## Search among crystals of space group C2/m for a target volume per atom

Among 10 crystals of space group C2/m, a crystal with a volume per atom of 11.338 Å³, within 0.700 Å³, is sought. Each volume per atom comes from an r2SCAN calculation in GPAW 26.7.0, done one candidate after another.

Each candidate's mean atomic mass is known beforehand and shown in the table below.

| candidate | mean atomic mass (u) |
|---|---|
| Sn4TeSeS2 | 93.19 |
| ZrTi2MoGe4 | 71.68 |
| Na2CO3 | 17.66 |
| LiZr2S4 | 45.38 |
| HfPtSn2Se8 | 103.56 |
| Ta2VMoC4 | 69.60 |
| Si3SnO8 | 27.58 |
| TiNbSi4 | 42.19 |
| Nb2CN | 52.96 |
| Pb6Te2SeS3 | 139.46 |

Guiding the choice here is a trend from earlier results for crystals of space group C2/m, in which a higher mean atomic mass mostly comes with a larger volume per atom.

First, Pb6Te2SeS3 is calculated, giving 29.542 Å³.

Since the result is too high, Nb2CN is chosen for its lower mean atomic mass (52.96 u). It gives 11.033 Å³.

That value lies within the tolerance, and the search among crystals ends here after two runs.